The question is which biaxial strain in the (001) plane brings the density of LiLaSb2 (P4/nmm) to 6.086 g/cm³, within 0.007 g/cm³. Calculations with PET-MAD-S 1.6 in UPET 0.3.1 answer it. Runs are possible only at -2.25, -1.5, -0.75 and 0 %.

Starting at 0 % yields 6.037 g/cm³.

The value so far is too low. It is known that stretching a crystal usually lowers its density. This points to -0.75 %. The run there gave 6.086 g/cm³. This is close enough to 6.086 g/cm³. The search is complete.